Calculations with PBE in SIESTA are used to find out at which strain along [110] under uniaxial stress the volume per atom of BaO2 (I4/mmm) equals 17.24 Å³, within 0.02 Å³. Only the following settings are available for runs: -1.5, 0, +1.5 and +3 %.

Starting at +1.5 %, we find 17.38 Å³.

The value so far is too high. Since stretching a crystal usually gives it more volume, the next setting should be -1.5 %. The run at -1.5 % gives 17.13 Å³.

From a straight line through the last two points we estimate -0.2 %. The closest setting available is 0 %, giving 17.25 Å³.

We have reached the target of 17.24 Å³ within the tolerance, which ends the search.

The runs discussed so far are summarised below, in the sequence in which they were performed.

| strain (%) | volume per atom (Å³) |
|---|---|
| 1.5 | 17.38 |
| -1.5 | 17.13 |
| 0 | 17.25 |